Sought: the biaxial strain in the (11-20) plane that gives ZnCd2Se3 (P3m1) a strain normal to the plane of -1.181 %, within 0.100 %. All runs were made with PET-OMAD-S in UPET. No settings other than -1.5, -0.75, +0.75 and +1.5 % were considered in the calculations.

First, a run at +1.5 % is performed, giving -1.532 %. The next run used +0.75 %, which gave -0.793 %. This setting was chosen on the side indicated by physics, since a crystal that is stretched in a plane usually gets thinner across it and the preceding value was too low. Between the neighbouring settings +0.75 % and +1.5 % the result passes through the target -1.181 %, but neither setting gives a value within the tolerance. A straight line through the two results meets the target at about +1.14 %. The closer setting is +1.5 %, with -1.532 %.